Which of 15 films that contain bismuth has a band gap of 4.57 eV, within 0.08 eV? We calculate the band gap for one candidate at a time, with PBEsol in GPAW 26.7.0.

Earlier calculations give the mean nearest-neighbour distance of each candidate. The table below lists them.

```
candidate,crystal structure,film,mean nearest-neighbour distance (Å)
MgBi(11-20),WC type,3.6 Å,2.9133
AgBi2S3Br(010),P2_1/m,6.0 Å,2.5456
Bi2TeO2(101),–,"8 Å, Bi at the surface",2.3498
BiF3(010),Pnma,10.8 Å,2.2769
In5Bi3As2(100),–,"12 Å, As at the surface",2.8662
Ba3Zn6Bi2As4(101),–,"12 Å, Bi at the surface",2.6953
InBiS3(010),P2_1/m,3.9 Å,2.4845
MnBi(10-10),NiAs type,11.0 Å,2.7670
Li2LuBiS4(010),C2/m,5.8 Å,2.5508
Rb2K3Bi5S10(11-20),–,"10 Å, Rb at the surface",2.8081
NaBiS2(11-20),R-3m,8.0 Å,2.6209
YBi(001),rock salt,18.7 Å,3.0857
SrBi3(111),Cu3Au type,11.5 Å,3.3841
NaBiTe2(11-20),R3m,5.2 Å,2.8778
LiBi(110),P4/mmm,9.4 Å,3.0228
```

Earlier results hold a useful hint for films that contain bismuth. Those with a larger mean nearest-neighbour distance tend to have a smaller band gap. So the mean nearest-neighbour distance guides the search. Our first choice is AgBi2S3Br(010). The calculated band gap is 0.98 eV. The result is too low. A crystal with a smaller mean nearest-neighbour distance should help. We choose BiF3(010), at 2.2769 Å, and get 4.56 eV. This crystal meets the target of 4.57 eV. The search ends after two runs.